**Candidate search for a given surface energy among films with (110) faces that contain tungsten**

Among 11 films with (110) faces that contain tungsten, one with a surface energy of 2.6 J/m² ± 0.1 J/m² is sought. Each candidate is calculated in turn, using EAM in LAMMPS.

The table below lists the mean nearest-neighbour distance of every candidate, taken from earlier calculations.

```
candidate      crystal structure    film  mean nearest-neighbour distance (Å)
Ta4WMo5(110)              P4/mmm   6.8 Å                               2.7357
TaW(110)               CsCl type  13.8 Å                               2.7714
TaW3(110)                  Fm-3m   6.7 Å                               2.7399
Ta2W(110)                 P4/mmm   9.2 Å                               2.7649
WMo2(110)                 I4/mmm   6.6 Å                               2.7052
Ta2W2Mo3(110)               C2/m  13.1 Å                               2.7117
Re2W5(110)                  C2/m  12.9 Å                               2.6510
W4Mo(110)                   C2/m  12.7 Å                               2.7016
WMo6(110)                   C2/m   8.7 Å                               2.6806
AgW4(110)                 I4/mmm   9.1 Å                               2.7131
WMo(110)                    Cmme   9.0 Å                               2.6775
```

For films with (110) faces that contain tungsten, earlier results indicate that surface energies mostly fall as mean nearest-neighbour distances rise. Candidates are chosen accordingly.

The search begins with Ta4WMo5(110), which gives 2.2 J/m².

That is too low. Next comes a crystal with a smaller mean nearest-neighbour distance: WMo6(110), at 2.6806 Å. It gives 2.4 J/m².

The value is too low. Re2W5(110), with a smaller mean nearest-neighbour distance of 2.6510 Å, comes next and gives 2.6 J/m².

This crystal is the one sought. Search complete.